## Finding a crystal with a wanted formation energy among crystals that contain silver

I searched 13 crystals that contain silver for a formation energy of 0.3212 eV/atom, allowing 0.0700 eV/atom. The calculations were made with PBE in VASP, one candidate after another.

The following table gives the volume per atom of the candidates, taken from earlier calculations.

| candidate | structure | volume per atom (Å³) |
|---|---|---|
| GaAgSeS | I2_12_12_1 | 23.8 |
| In4Ag | Ccce | 26.2 |
| Mg3ScAg4 | Im-3m | 19.2 |
| Co3Ni2Ag | P-3m1 | 12.1 |
| Li4AgCl5 | R-3m | 18.1 |
| LaAgSO | I-4m2 | 20.5 |
| Rb3K3Ag2O2 | P4mm | 34.0 |
| AgPtRu3 | R3m | 14.9 |
| Tl5AgSe3 | P-62m | 32.8 |
| CaAg3 | Cu3Au type | 21.3 |
| NaAg2 | cubic Laves | 21.5 |
| CoAgB2 | Amm2 | 10.3 |
| CdCuAg | Cmcm | 17.5 |

Among crystals that contain silver, a larger volume per atom has mostly gone together with a lower formation energy in earlier results, and this guided the search. The first candidate was CdCuAg, for which the formation energy came out as 0.0472 eV/atom. This value is too low. A smaller volume per atom was called for, so I chose AgPtRu3, at 14.9 Å³, which gave 0.2241 eV/atom. A linear estimate from the last two results gives a volume per atom of about 13.5 Å³. The closest remaining candidate is Co3Ni2Ag, with 12.1 Å³, which gave 0.1517 eV/atom. This went against the rule of thumb: with Co3Ni2Ag, the value moved further from the target. Evidently the volume per atom is not the only factor, and I continued. As the value was too low, I moved to CoAgB2, whose volume per atom of 10.3 Å³ is smaller. It gave 0.2971 eV/atom. That result identifies the crystal I was looking for, and no further candidates were examined.